## Density of TiBr2F2 (Cmmm) as a function of biaxial strain in the (010) plane

At which biaxial strain in the (010) plane does the density of TiBr2F2 (Cmmm) reach 3.537 g/cm³, within 0.010 g/cm³? PET-OMAD-S+D3(BJ) calculations in UPET 0.3.1 are used to find out. Calculations are available only at -2, -1, 0, +1 and +2 %.

The search begins at -2 %, with a result of 3.636 g/cm³. The value so far is too high. Since stretching a crystal usually lowers its density, the next run uses -1 %, which gives 3.571 g/cm³. The last step went the right way but not far enough. Going further, to +1 %, gives 3.446 g/cm³. A linear estimate from the last two points gives about -0.5 %. The closest setting available, 0 %, gives 3.508 g/cm³. The search ends without a match. The results at -1 % and 0 %, which are neighbours among the available settings, bracket 3.537 g/cm³, yet both fall outside the tolerance. 0 % comes closest, at 3.508 g/cm³. Linear interpolation puts the target near -0.5 %.

For reference, the full sequence of runs is tabulated below.

| strain (%) | density (g/cm³) |
|---|---|
| -2 | 3.636 |
| -1 | 3.571 |
| 1 | 3.446 |
| 0 | 3.508 |